The question here is which pressure brings the lattice parameter c of SrCaZr2O6 (P4/mmm) to 8.149 Å, with a tolerance of 0.010 Å. The runs were done with PBEsol in VASP 6.6.1. Only the settings 0, 5, 10, 15 and 20 GPa are available for runs.

The first run, at 15 GPa, gives 8.025 Å. Because pressure usually shortens the lattice parameters, a value that is too low calls for 5 GPa next. This run gives 8.156 Å.

At 5 GPa, the result of 8.156 Å meets the target of 8.149 Å, after two runs. An interpolation between the runs puts the exact value of 8.149 Å at about 5.53 GPa.